Finding the biaxial strain in the (001) plane that gives Zr2HfTiO8 (Pm) a desired mean nearest-neighbour distance

We next determine the biaxial strain in the (001) plane that gives Zr2HfTiO8 (Pm) a mean nearest-neighbour distance of 1.938 Å, within 0.001 Å, through a series of PBE calculations in CP2K. Runs are available at -3, -1.5, 0, +1.5 and +3 % and at no other settings.

A first run at 0 % returns 1.943 Å. The value so far is too high. Since stretching a crystal usually moves its atoms apart, the next run moved to -3 %, which gave 1.931 Å. From a straight line through the last pair of results, the target should be reached near -1.3 %. The nearest setting available to us is -1.5 %, and it yields 1.938 Å. The result falls within the tolerance, so this setting is the one we keep.